## Search among crystals that contain zinc for a target maximum zone-centre phonon frequency without LO shift

Among 14 crystals that contain zinc, we looked for a maximum zone-centre phonon frequency without LO shift of 527 cm⁻¹ to within 20 cm⁻¹, calculating one candidate at a time with PBEsol in the unnamed code. From earlier calculations we had the following values of bulk modulus for the candidates.

| candidate | structure | bulk modulus (GPa) |
|---|---|---|
| ZnSiO3 | R-3 | 204 |
| ZnSnO3 | R32 | 171 |
| CaMg2ZnCd2Se6 | Cm | 47 |
| Zn2Si | antifluorite | 83 |
| CaZn3Ga | I4mm | 65 |
| ZnCdHgS3 | Imm2 | 66 |
| K2ZnCdAs2 | P-6m2 | 31 |
| ZnCr2O4 | I4_1/amd | 196 |
| MgZn4O5 | R3m | 139 |
| TiZn2PbO6 | R3 | 169 |
| Zn2CuPd | P4/mmm | 150 |
| Zn5CdSe2S4 | P3m1 | 70 |
| ZnCdSeS | Pmm2 | 63 |
| Zn3Hg2Se5 | Imm2 | 59 |

The choice followed earlier results for crystals that contain zinc, in which a higher bulk modulus was mostly accompanied by a higher maximum zone-centre phonon frequency without LO shift.

1. For Zn2Si, the first candidate, the result was 250 cm⁻¹.
2. The result fell short of the target, so we went to TiZn2PbO6, whose bulk modulus of 169 GPa is higher. It gave 662 cm⁻¹.
3. The last two results, on a straight line, pointed to a bulk modulus of about 141 GPa. Among those left, MgZn4O5 (139 GPa) was nearest. Its result was 601 cm⁻¹.

No crystal was found. The rule used for the search, together with the results up to that point, placed the required bulk modulus between 83 GPa and 139 GPa. None of the remaining candidates had a value there. Of the crystals computed, MgZn4O5 came closest, with 601 cm⁻¹.